BaSrZr2O6 (Pmm2): the strain along [001] under uniaxial stress required for a specified minimum direct gap

The aim was to find the strain along [001] under uniaxial stress at which the minimum direct gap of BaSrZr2O6 (Pmm2) reached 3.370 eV within 0.030 eV. This was determined from LDA calculations in SIESTA. The grid of settings comprised -2.4, 0, +1.2 and +2.4 % only.

Starting at +2.4 %, we obtained 3.582 eV. Since the result from the extreme setting used first was too high, all remaining candidates lay on one side of it. The run with +1.2 % followed and yielded 3.496 eV. A straight line through the last two runs reached the target at about -0.6 %. The nearest available setting was 0 %, which gave 3.421 eV. Since the previous step was in the correct direction but too small, a run at -2.4 %, further along, was carried out. It yielded 3.287 eV. Between -2.4 % and 0 %, two adjacent settings, the results enclosed the target of 3.370 eV, but neither came within the tolerance. The closer of the two was 0 %, which gave 3.421 eV. By linear interpolation, the target would be reached at about -0.9 %.